## Searching over the biaxial strain in the (010) plane to reach a target effective electron mass for Nb2O5 (C2/m)

We searched for the biaxial strain in the (010) plane at which Nb2O5 (C2/m) had an effective electron mass of 0.604 mₑ, allowing a deviation of 0.007 mₑ. All runs used HSE06 in VASP 6.6.1. We restricted ourselves to -2, -1, 0, +1 and +2 %, because no calculations could be carried out at any other setting.

We began with a run at 0 %, which gave 0.632 mₑ. The value was above the target, but a single run did not show the direction to move in. We tried -2 % next and got 0.572 mₑ. Using a linear estimate from the last two runs, we expected the target at about -0.9 %. The run at -1 %, the nearest available setting, gave 0.601 mₑ. The value lay within the tolerance, and the search was complete after three runs.